Which of the 11 crystals that contain sodium has an elastic constant C13 of 43.16 GPa, within 1.00 GPa, is found by calculating candidates in turn with PBEsol in VASP 6.6.1. Earlier calculations give the mean nearest-neighbour distance for each candidate, as listed below.

```
candidate   structure  mean nearest-neighbour distance (Å)
NaSbN2           R-3m                               2.2500
NaAlTe2         I-42d                               2.7378
NaAgF2         P4/mmm                               2.3906
Na3AsS3           R3c                               2.5060
NaBeBi       P6_3/mmc                               2.7620
NaInCd2Se4      I-42m                               2.6313
NaBiTeSe          R3m                               3.0089
NaMg2AlSe4      I-42m                               2.4918
NaGaTe2        I4/mcm                               2.8320
Na2CuPS4          I-4                               2.2985
NaBiO3            R3c                               2.1406
```

For crystals that contain sodium, earlier results indicate that the elastic constant C13 is mostly lower where the mean nearest-neighbour distance is larger. The choice of candidates follows this trend.

First candidate: NaBiTeSe, with 20.87 GPa. Since the value is below the target, we move to a smaller mean nearest-neighbour distance and take NaInCd2Se4, whose mean nearest-neighbour distance is 2.6313 Å. The result is 36.40 GPa. Fitting a straight line to the last two results gives a mean nearest-neighbour distance of roughly 2.4669 Å. Of those left, NaMg2AlSe4 (2.4918 Å) is nearest, and its value is 37.27 GPa. The value is below the target. The next candidate, NaAgF2, has a smaller mean nearest-neighbour distance of 2.3906 Å and yields 43.86 GPa. This is the crystal that was looked for. The search took four runs.